## Finding the biaxial strain in the (10-10) plane that gives ZnAlAsS (R3m) a chosen volume per atom

Which biaxial strain in the (10-10) plane yields a volume per atom of 21.4 Å³ (within 0.1 Å³) for ZnAlAsS (R3m)? We answer with PBEsol calculations in VASP 6.6.1. Runs are possible at 0, +1, +2 and +3 %, and at no other setting.

The search begins at 0 %, which gives 21.1 Å³.

The current result is too low. We use the fact that stretching a crystal usually gives it more volume and choose +1 % as the next setting. This run gives 21.4 Å³.

With this run the target 21.4 Å³ is met within the tolerance. The search is complete after two runs.